Searching crystals of space group P-1 that contain oxygen for a target mean nearest-neighbour distance

Which of 10 crystals of space group P-1 that contain oxygen has a mean nearest-neighbour distance of 1.3596 Å, within 0.0200 Å? The mean nearest-neighbour distance is calculated with PBE in VASP 6.6.1, one candidate at a time. Below, the candidates are listed with their known mean atomic masses.

| candidate | mean atomic mass (u) |
|---|---|
| Li3GaMo2As2O14 | 29.83 |
| MgMoH2O5 | 22.47 |
| SrAs2H4O8 | 24.63 |
| TaBi3O7 | 83.63 |
| NaLiCu2O4 | 27.63 |
| V2PbP4O14 | 31.28 |
| BiSbAs2O10 | 45.76 |
| LiMn2CuO4 | 30.54 |
| LaLuTa2O8 | 66.98 |
| Ba2Sr2Zr3HfO12 | 54.70 |

To choose among the candidates, we use what earlier results show for crystals of space group P-1 that contain oxygen: a higher mean atomic mass mostly comes with a larger mean nearest-neighbour distance.

The first candidate is Ba2Sr2Zr3HfO12, with a mean nearest-neighbour distance of 2.2273 Å. That is above the target, so the next candidate has a lower mean atomic mass: SrAs2H4O8, at 24.63 u. It gives 1.3713 Å. Since this lies within the tolerance, the search ends with this crystal.